We are looking for a crystal among 8 crystals that contain selenium whose minimum direct gap is 0.92 eV, to within 0.03 eV. Each candidate is calculated with PBE+D3(BJ) in the unnamed code, one after the other. We start from the volume per atom of each candidate, which earlier calculations provide:

| candidate | volume per atom (Å³) |
|---|---|
| WSe2 (P6_3/mmc) | 19.84 |
| MoSe2 (2H-MoS2 type) | 19.73 |
| ZrSe2 (CdI2 type) | 24.29 |
| GeSe (GeS type) | 23.54 |
| GaSe (P6_3/mmc) | 24.55 |
| SnSe2 (CdI2 type) | 25.57 |
| InSe (P6_3/mmc) | 29.50 |
| WSe2 (2H-MoS2 type) | 19.84 |

Among crystals that contain selenium, a larger volume per atom has mostly gone together with a smaller minimum direct gap in earlier results. That trend helps decide which candidate to try next. The search begins with WSe2 (2H-MoS2 type), with a minimum direct gap of 1.57 eV. That is too high, so the next candidate should have a larger volume per atom. We chose SnSe2, whose volume per atom is 25.57 Å³, and it gives 0.82 eV. Drawing a straight line through the last two results, we expect the target at a volume per atom of roughly 24.81 Å³. GaSe, with 24.55 Å³, is the nearest remaining candidate and gives 0.87 eV. The last two results define a straight line that reaches the target at a volume per atom of about 23.53 Å³. Among those left, GeSe is closest (23.54 Å³), and its result is 0.93 eV. This crystal meets the target within the tolerance, so no further candidates were needed after four runs.